Target: a volume per atom of 11.3 Å³, within 0.4 Å³. Candidates: 12 crystals of space group I4/mmm that contain carbon. Each is calculated in turn with PBE, using the unnamed plane-wave code. Already known for every candidate is its mean atomic mass:

\begin{tabular}{lr}
\hline
candidate & mean atomic mass (u) \\
\hline
CsC2 & 52.31 \\
AlC & 19.50 \\
Si3C2 & 21.66 \\
CaCu3C2 & 42.46 \\
Sc3C & 36.72 \\
Sn2C & 83.14 \\
NaEuC4 & 37.17 \\
Si4C & 24.87 \\
Al3C & 23.24 \\
SbC2 & 48.59 \\
Zr2TiC3 & 44.39 \\
Zr2Ti3C5 & 38.61 \\
\hline
\end{tabular}

In earlier results for crystals of space group I4/mmm that contain carbon, mean atomic masses and volumes per atom mostly rise together. A higher mean atomic mass thus suggests a larger volume per atom.

1. For Al3C, the first candidate, the volume per atom is 13.5 Å³.
2. The value exceeds the target, so the choice moves to a lower mean atomic mass. AlC (19.50 u) gives 9.7 Å³.
3. The result is below the target. A higher mean atomic mass is needed, so Si3C2 (21.66 u) comes next and gives 11.2 Å³.

That is the crystal we were looking for, found after three runs.